The task is to find the biaxial strain in its plane at which the maximum zone-centre phonon frequency without LO shift of TaSe2 (single layer) reaches 236 cm⁻¹, to within 1 cm⁻¹. Calculations with PET-OMat-S in UPET are used to answer it. Runs are limited to -2, -1, 0, +1 and +2 %, and no intermediate settings are available.

The initial run was made at -1 % and gave 255 cm⁻¹. Too high, and the direction is not yet known, so a second point was taken at 0 %, giving 249 cm⁻¹.

Drawing a straight line through the two most recent results puts the target near +2.2 %. At +2 %, the closest available setting, the result is 236 cm⁻¹. That lies within tolerance, and no further runs are needed.